Biaxial strain in the (0001) plane needed for a target density in InCuTe2 (R3m)

InCuTe2 (R3m): vary biaxial strain in the (0001) plane until the density is 6.20 g/cm³ (tolerance 0.01 g/cm³). Calculated with PBEsol using GPAW. Runs are available only at -1.6, -0.8, 0, +0.8 and +1.6 %.

At 0 %: 6.14 g/cm³.

Value so far is too low. Since stretching a crystal usually lowers its density, the next setting is -0.8 %, which gives 6.20 g/cm³.

The result is close enough to 6.20 g/cm³. Search ends.